To find a crystal with a minimum direct gap of 1.498 eV, within 0.100 eV, among 17 crystals that contain aluminium, we calculate the minimum direct gap of the candidates one by one, with HSE06 in VASP. Before these calculations, the structures had been relaxed with a different method, rev-vdW-DF2.

Each candidate's mean atomic mass is known in advance. Here they are.

```
candidate          mean atomic mass (u)
AlB2N3 (P6_3/mcm)                 15.10
AlGe2SbTe5 (P3m1)                103.56
Al3B5N8 (Pm)                      15.44
AlSiSe (R-3m)                     44.68
AlSiS (R-3m)                      29.04
AlIn2B3N6 (P-6)                   31.09
AlB2N3 (P6_3/mmc)                 15.10
Al3B5As8 (Pmm2)                   45.90
AlBN2 (P3m1)                      16.45
Al2PCl (P3m1)                     30.10
AlBN2 (C2/m)                      16.45
AlSiTe (R-3m)                     60.89
AlGe2SbSe5 (P3m1)                 76.54
Al3B5P8 (Pmm2)                    23.92
Al2TlPC (P4mm)                    60.27
AlB5N6 (Amm2)                     13.76
AlBN2 (Cmm2)                      16.45
```

We are guided by earlier results for crystals that contain aluminium, in which those with a higher mean atomic mass mostly show a smaller minimum direct gap.

1. We start with AlGe2SbSe5, which gives 0.911 eV.
2. The result falls short of the target. Next comes Al2TlPC, with a lower mean atomic mass of 60.27 u, and it gives 1.395 eV.
3. Too low. The next candidate, Al3B5As8, has a lower mean atomic mass of 45.90 u and gives 1.446 eV.

The value for Al3B5As8, 1.446 eV, meets the target of 1.498 eV, and we needed three runs in total.